The question was at which thickness of a film with (110) faces the ionisation energy of LaSO (Cmce) reached 3.82 eV, within 0.02 eV. We answered it with r2SCAN calculations in the unnamed code. We could run the calculations at 5.4, 8, 10.7 and 13.4 Å and at no other settings.

We started at 13.4 Å. The result was 3.70 eV. The first run had used the setting at one end of the range. Its result was too low. Only settings on one side were left. The next was 10.7 Å. It gave 3.81 eV. The target of 3.82 eV was met at 10.7 Å, with 3.81 eV. That took two runs.